The aim is to find which of 12 crystals that contain oxygen has a mean nearest-neighbour distance of 1.96 Å within 0.01 Å. Calculations with PBEsol in VASP treat the candidates one after the other. We list the known mean atomic mass of the candidates below.

```
candidate,mean atomic mass (u)
Ca2ScReO6 (Fm-3m),40.73
LuScTa2O8 (P2),59.15
NiO (rock salt),37.35
NaCoO2 (R3m),28.48
Ca2Ti2MnO8 (C2/m),27.60
HfTiPb2O6 (Pmm2),73.68
LaLuZr2O7 (Imma),55.30
NaLiCrO4 (Cmcm),20.85
Ba2ZrSnO6 (I4/m),58.06
NaTi2BiO6 (C2/m),42.37
NiPO3 (R3m),27.53
NaLi3Al4O8 (C2),17.48
```

In earlier results for crystals that contain oxygen, crystals with a higher mean atomic mass mostly show a larger mean nearest-neighbour distance. The search relies on this trend.

1. HfTiPb2O6 comes first, with a calculated mean nearest-neighbour distance of 2.04 Å.
2. A lower mean atomic mass should lower the result, so we calculate LuScTa2O8, with 59.15 u, and find 1.96 Å.

The crystal thus meets the target of 1.96 Å, and no further candidate is needed.